# Finding the biaxial strain in the (0001) plane that gives AlGa3O6 (R3) a chosen static permittivity

Calculations with PBE in VASP are used to find the biaxial strain in the (0001) plane at which AlGa3O6 (R3) has a static permittivity of 17.42. A deviation of up to 0.20 is accepted. Runs can only be done at -1.5, 0, +1.5 and +3 %.

The search starts at +1.5 %. The result is 15.97. This is below the target, and one run cannot tell which way to move. A second run at −1.5 % gives 13.89. A straight line through the last two runs reaches the target at about +3.6 %. The nearest available setting is +3 %, which gives 17.40. This is within the tolerance, and the search ends after three runs.